Among 11 crystals that contain magnesium, we look for a band gap of 1.67 eV. A deviation of up to 0.30 eV is accepted. Candidates are calculated one by one with PW91, using FLEUR MaX-R8.1. The structures used here come from an earlier relaxation with r2SCAN.

Known in advance: the mean atomic mass of each candidate. Here it is:

```
candidate                  mean atomic mass (u)
MgZrO3 (cubic perovskite)                    33
RbKMg2F6 (Fm-3m)                             29
MgF2 (rutile)                                21
MgPbTeSe (P3m1)                             110
Mg2ZnO3 (C2/m)                               27
MgCdGeSnO6 (R3)                              42
Mg2ZnO3 (P-3m1)                              27
Mg2ZnCdO4 (P4/mmm)                           36
MgS (rock salt)                              28
MgCdSn2S4 (Cmmm)                             63
Mg2ZnCdSe4 (P4/mmm)                          68
```

Among crystals that contain magnesium, earlier results link mean atomic mass and band gap: those with a higher mean atomic mass mostly have a smaller band gap. This helps us pick.

The first candidate is MgF2. Its band gap comes out at 7.25 eV.

The result is above the target. Next: a crystal with a higher mean atomic mass, namely Mg2ZnCdSe4 (68 u). Result: 0.00 eV.

A straight line through the last two results puts the target at a mean atomic mass of about 57 u. Of the remaining candidates, MgCdSn2S4 comes nearest (63 u). It gives 0.00 eV.

Too low. We move to a lower mean atomic mass and pick MgCdGeSnO6, whose mean atomic mass is 42 u. This gives 1.71 eV.

The result is within the tolerance of the target. We have found the crystal.